**The minimum direct gap of crystals that contain silicon and a search for a target value**

The question here is which of 12 crystals that contain silicon has a minimum direct gap of 5.5 eV, within 0.2 eV. The minimum direct gap is calculated one candidate at a time with PBEsol in GPAW 26.7.0.

The table below lists the mean nearest-neighbour distance of each candidate, taken from earlier calculations.

```
candidate        mean nearest-neighbour distance (Å)
Zr3Si3N8 (R-3m)                                1.972
SiGe (P2_1/m)                                  2.378
SiSn (Amm2)                                    2.501
Zr3SiO8 (P2/m)                                 1.955
SiO2 (I-42d)                                   1.631
SiO2 (Pccn)                                    1.624
SiGe3 (R3m)                                    2.419
HfSi3O8 (R3m)                                  1.648
Lu2HfSiO7 (Cm)                                 1.852
SiO2 (P6_322)                                  1.624
Si3GeO8 (Pmmm)                                 1.793
HfSi3C4 (P-4m2)                                1.937
```

Among crystals that contain silicon, the minimum direct gap has mostly been found to decrease as the mean nearest-neighbour distance becomes larger in earlier results, so this helped decide which candidate to try next.

For the first candidate, Zr3Si3N8, the calculated minimum direct gap is 1.5 eV. The result lies below the target, so SiO2 (Pccn) is tried next, as its mean nearest-neighbour distance is smaller (1.624 Å). It gives 5.6 eV. This result is close enough to the target of 5.5 eV, so the search ends with this crystal after two runs.